The question addressed is which of 11 crystals of four elements reaches a refractive index of 2.41, within 0.04. The refractive index is obtained candidate by candidate from PBE calculations in VASP 6.6.1.

The minimum direct gap of each candidate is known from earlier calculations and is listed below.

| candidate | minimum direct gap (eV) |
|---|---|
| LaGa2BiO6 (P4/mmm) | 2.72 |
| Li2NbBiO6 (R-3) | 1.54 |
| La2MgTiO6 (R-3) | 3.27 |
| LaNbSi2O8 (I-4m2) | 2.35 |
| CaCdAsBr (Pmm2) | 1.47 |
| YBe2N2Cl (P-6m2) | 1.67 |
| Cs2NaLaCl6 (Fm-3m) | 4.72 |
| NaLi3C2O6 (C2/m) | 3.99 |
| ZrHfTi2O8 (C222) | 2.21 |
| Ca2ScTaO6 (Pmm2) | 3.06 |
| Li2TaNbO6 (Pmm2) | 2.05 |

For crystals of four elements, earlier results indicate that the refractive index is mostly lower where the minimum direct gap is larger. This trend is used to choose the next candidate.

The first calculation, for La2MgTiO6, gives 2.28. Since the result is too low, the search moves to a smaller minimum direct gap. The candidate Ca2ScTaO6, whose minimum direct gap is 3.06 eV, gives 2.10. Against the expected tendency, Ca2ScTaO6 gives a value further from the target. This shows that the minimum direct gap alone does not determine the outcome, and the search proceeds. Since the result is too low, the search moves to a smaller minimum direct gap. The candidate ZrHfTi2O8, whose minimum direct gap is 2.21 eV, gives 2.34. Drawing a straight line through the two most recent results, one expects the target at a minimum direct gap of roughly 1.96 eV. Among those left, Li2TaNbO6 (2.05 eV) is nearest, and its result is 2.12. The result for Li2TaNbO6 moved away from the target, contrary to the rule of thumb. The minimum direct gap is evidently not the only factor, and the search continues. As the result falls short of the target, the next candidate should have a smaller minimum direct gap. CaCdAsBr, at 1.47 eV, is chosen and yields 2.39. CaCdAsBr meets the target with 2.39, after five runs.